To establish the biaxial strain in the (001) plane that gives KTaO3 (cubic perovskite) a mean nearest-neighbour distance of 2.11 Å (tolerance 0.01 Å), a series of PBEsol calculations was performed with VASP. Runs are available at -3, -2, -1 and 0 % and at no other settings.

The search started at −2 %, where the value obtained was 2.13 Å. The value obtained so far was too high. Since stretching a crystal usually moves its atoms apart, the next run used −3 %, which gave 2.11 Å. The result is within the tolerance, and no further runs were needed. In total the search took two runs.